# Search over biaxial strain in the (001) plane for a target mean nearest-neighbour distance in Ti2C (Fd-3m)

This section describes a search for the biaxial strain in the (001) plane that brings the mean nearest-neighbour distance of Ti2C (Fd-3m) to 2.0808 Å, within a tolerance of 0.0010 Å. All runs used PBE in Quantum ESPRESSO. Runs could be performed only at -3, -2, -1 and 0 %.

A first run at 0 % gives 2.1070 Å. Our value is too high. We know that stretching a crystal usually moves its atoms apart, so the next setting to try is -2 %, and it yields 2.0895 Å. A straight line through the last two runs reaches the target at about -3.0 %. The nearest available setting is -3 %, which gives 2.0809 Å. That result lies within the tolerance, so the search stops after three runs.